Question: at what pressure is the band gap of AlGaIn2S6 (P-6m2) equal to 1.345 eV, within 0.010 eV? Method: LAK calculations with VASP. The structures themselves were relaxed with PBEsol, not with the method used for the values. The choice is limited to 0, 1, 2 and 4 GPa, the only settings at which runs can be made.

The search begins at 4 GPa, which gives 1.548 eV. The first result, taken at an end of the range, was too high. That leaves settings on one side only, so we go on with 2 GPa, which yields 1.418 eV. From the last two runs, a linear estimate puts the target at about 0.9 GPa. At 1 GPa, the nearest available setting, the result is 1.349 eV. That is close enough to 1.345 eV, so we stop.